The task is to find, among 11 crystals that contain cadmium, a crystal whose maximum zone-centre phonon frequency without LO shift is 264.75 cm⁻¹ within 20.00 cm⁻¹. Each candidate is computed in turn with PBEsol in VASP 6.6.1. Before starting, we collect the bulk modulus of each candidate from earlier calculations in a table.

```
candidate	structure	bulk modulus (GPa)
Cd4TeSeS2	Cm	52
CdCoO2	P4/mmm	167
ZnCdO2	P-4m2	123
CdAgHCO3	P-6m2	82
CdTeO4	Pmn2_1	46
Mg2ZnCdTe4	P3m1	40
SrCd2Sb2	P-3m1	43
AlCd2AgTe4	I-42m	45
MnCd2	P4/mmm	62
CdGeO3	R-3c	198
In2CdSe4	I-4	29
```

To guide the choice, we use a trend from earlier results for crystals that contain cadmium: those with a higher bulk modulus mostly have a higher maximum zone-centre phonon frequency without LO shift. Starting with CdTeO4, the calculation gives a maximum zone-centre phonon frequency without LO shift of 803.07 cm⁻¹. To bring the value down, In2CdSe4 is calculated (bulk modulus 29 GPa, lower): 213.82 cm⁻¹. By a straight line through the two latest results, the target lies near a bulk modulus of 30 GPa. Trying Mg2ZnCdTe4 (40 GPa) gives 274.65 cm⁻¹. Here we have found the crystal in question, and no further run is needed.